### Searching among crystals of space group P-6m2 for a given transverse speed of sound

This section seeks, among 13 crystals of space group P-6m2, a crystal whose transverse speed of sound equals 2.911 km/s to within 0.100 km/s, with each candidate calculated in turn using PET-OMat-S as implemented in UPET.

The table below lists the candidates together with their mean atomic mass, which is already known.

| candidate | mean atomic mass (u) |
|---|---|
| HfW5N6 | 98.5 |
| CdNi2Ag2Ge | 86.4 |
| SrAlPt | 103.2 |
| Co4WMo | 85.9 |
| Co3Ge2 | 64.4 |
| CdNi2Au2Ge | 116.1 |
| GaAg6Sn | 104.5 |
| Ni2CuPt | 94.0 |
| Co3Ag | 71.2 |
| TaNbVN3 | 61.1 |
| MgMn6Al2GaAs3 | 54.0 |
| CdNi2Cu2Ge | 71.6 |
| Ti4AlGeC2 | 39.4 |

Previous results for crystals of space group P-6m2 suggest an opposing trend: where the mean atomic mass is higher, the transverse speed of sound is mostly lower, and the search draws on this.

1. For the first candidate, CdNi2Au2Ge, the result is 1.220 km/s.
2. Because the value is below the target, Co4WMo is tried next, since its mean atomic mass of 85.9 u is lower. It returns 2.999 km/s.

The calculation for Co4WMo gives 2.999 km/s, close enough to 2.911 km/s, and the search therefore stops after two runs.